We sought the share of Sn replaced by Zn at which the Debye temperature of SnTe (rock salt) reached 195 K to within 3 K, using PET-MAD-S 1.6 calculations in UPET 0.3.1. Only the settings 0, 25, 50, 75 and 100 % were accessible to the calculations.

The search began at 25 %, with a result of 203 K.

As the value was too high and the direction unclear, we made a second run at 0 %. The result was 186 K.

No available setting reached the target of 195 K within the tolerance. It lay between the results for the neighbouring settings 0 % and 25 %, of which 25 % was closer at 203 K. Drawing a straight line between the two gave about 13 %.